### Screening crystals of three elements by electronic permittivity

Goal of this workflow: among 11 crystals of three elements, find one whose electronic permittivity is within 0.20 of 3.66. The candidates are calculated one at a time in the unnamed plane-wave code at the PBEsol level.

From earlier calculations, the band gap of every candidate is already known:

<table>
<tr><th>candidate</th><th>structure</th><th>band gap (eV)</th></tr>
<tr><td>BaSrO4</td><td>Cmmm</td><td>2.4</td></tr>
<tr><td>ZrSn3C4</td><td>P-43m</td><td>1.7</td></tr>
<tr><td>Ba4SrO5</td><td>I4/m</td><td>2.0</td></tr>
<tr><td>LiLaO2</td><td>P6_3/mmc</td><td>3.1</td></tr>
<tr><td>MgPb2Br6</td><td>P-31m</td><td>2.1</td></tr>
<tr><td>NaNbO3</td><td>C2/c</td><td>3.7</td></tr>
<tr><td>RbInS2</td><td>I4/mcm</td><td>2.2</td></tr>
<tr><td>BaTiO3</td><td>cubic perovskite</td><td>1.8</td></tr>
<tr><td>HfSi7C8</td><td>Pm</td><td>1.7</td></tr>
<tr><td>TaV3O10</td><td>P1</td><td>1.8</td></tr>
<tr><td>WSnO5</td><td>Pmc2_1</td><td>1.3</td></tr>
</table>

For crystals of three elements, earlier calculations suggest that as band gap rises, electronic permittivity tends to fall. The choice of the next candidate follows this trend. To begin, we calculate RbInS2 and obtain 4.94. We need to come down, so we try BaSrO4, whose band gap of 2.4 eV is larger. The calculation gives 3.53. Since the value is within the tolerance, this is the crystal the search was meant to find.